The task was to find which of 10 crystals that contain aluminium had a band gap of 2.54 eV, within 0.10 eV. The band gap was calculated with rSCAN in VASP for one candidate at a time. All structures used here had first been relaxed with LDA. The mean atomic mass of each candidate was already known and is listed below.

| candidate | structure | mean atomic mass (u) |
|---|---|---|
| Al2CO | P-6m2 | 20.5 |
| Sc3AlInN5 | R3m | 34.7 |
| AlCu6Ir | R-3m | 75.1 |
| AlGaIn2O6 | Cm | 42.2 |
| Al3Ga3Au2Ir2 | Pm | 106.8 |
| Al3Sb2As5 | R3m | 69.9 |
| Ti2TaAl10W3 | P4mm | 68.6 |
| ScAlN2 | P4/mmm | 25.0 |
| AlCu6Pt | R-3m | 75.4 |
| La2ScAlO6 | P4/mmm | 44.6 |

Previous results for crystals that contain aluminium pointed to a smaller band gap in those with a higher mean atomic mass, and this served as the guide for the search.

We started with Al3Sb2As5, which gave 0.00 eV.

Because the last result was too low, Al2CO, with a lower mean atomic mass of 20.5 u, was calculated next and gave 2.53 eV.

That result matched 2.54 eV within the tolerance, so the search stopped after two runs.